**The band gap of crystals of space group I-4m2 and a search for a chosen value**

In this part I wanted to find out which of 8 crystals of space group I-4m2 has a band gap of 3.72 eV, within 0.10 eV. I calculated the band gap for one candidate at a time with r2SCAN+D3(BJ)-ATM in the unnamed plane-wave code.

The table below lists the formation energy of each candidate, taken from earlier calculations.

| candidate | formation energy (eV/atom) |
|---|---|
| LaTaSiGeO8 | -2.8190 |
| ThGaSi | -0.6656 |
| Li2MgZrO4 | -2.9890 |
| Ti2SiGeO8 | -2.7559 |
| Hf2SiGeO8 | -3.1529 |
| HfTiO4 | -3.5366 |
| Zr2SiGeO8 | -3.1269 |
| Hf2SiSnO8 | -2.9998 |

Among crystals of space group I-4m2, a higher formation energy mostly goes with a smaller band gap, according to earlier results. This helped me decide which candidate to try.

The first candidate I calculated was Zr2SiGeO8, and its band gap came out as 5.26 eV. The value was too high. I therefore picked Ti2SiGeO8, with a higher formation energy of -2.7559 eV/atom, and got 3.12 eV. A straight line through the last two results puts the target at a formation energy of about -2.8599 eV/atom. Of the candidates left, LaTaSiGeO8 (-2.8190 eV/atom) comes nearest, and it gave 3.61 eV. To bring the result up, I went to Li2MgZrO4, which has a lower formation energy (-2.9890 eV/atom). Its result was 3.68 eV. So this is the crystal I was searching for, and I stopped at this point.